Which biaxial strain in the (001) plane gives WMoO6 (P4cc) the wanted density

We look for the biaxial strain in the (001) plane that brings the density of WMoO6 (P4cc) to 6.00 g/cm³ (tolerance 0.01 g/cm³), calculating with PBEsol in VASP. Only the settings -2.25, -1.5, -0.75 and 0 % are available for runs.

We start at 0 % and obtain 5.79 g/cm³.

The value so far is too low. Since stretching a crystal usually lowers its density, the next setting is -1.5 %, which gives 5.93 g/cm³.

A straight line through the two latest runs hits the target near -2.25 %, so the next run is at -2.25 %. It gives 6.00 g/cm³.

With this result inside the tolerance, the search is complete.